This memo tracks a search: for CdS (zinc blende), what pressure brings the lattice parameter a to 5.8008 Å within 0.0060 Å? Each run uses Stillinger-Weber in LAMMPS 22 Jul 2025. For this study, runs are limited to 0, 1, 2 and 4 GPa, with nothing in between.

First up is 0 GPa, giving 5.8350 Å. So far the result is too high. We know that pressure usually shortens the lattice parameters, so that points to 2 GPa as the next setting. It gives 5.7743 Å. From the last two runs, a linear estimate lands at about 1.1 GPa. The closest setting we can use is 1 GPa. Result: 5.8040 Å. Good enough: it is inside the tolerance band around 5.8008 Å, so no further runs are needed.